# Which biaxial strain in the (001) plane gives AlP (zinc blende) the Poisson's ratio we want

So for AlP (zinc blende), we're looking for the biaxial strain in the (001) plane where the Poisson's ratio comes out at 0.2707, within 0.0010. The runs are PBEsol, done in Quantum ESPRESSO. Runs are possible at -2, -1, 0, +1 and +2 %. That's the full list.

The first run is at -2 %, and it gives 0.2921. The first run used the extreme setting. Its value came out too high. That leaves one direction. We try 0 % and get 0.2751. Still short of the target. We go further, to +1 %. There it's 0.2677. No setting hits the target. 0.2707 falls between the results of 0 % and +1 %, which are neighbours. Both miss the tolerance. +1 % comes closest, at 0.2677. Drawing a line between them, we would hit the target near +0.6 %.

This table collects the runs we just went through, in order.

```
strain (%)	Poisson's ratio
-2	0.2921
0	0.2751
1	0.2677
```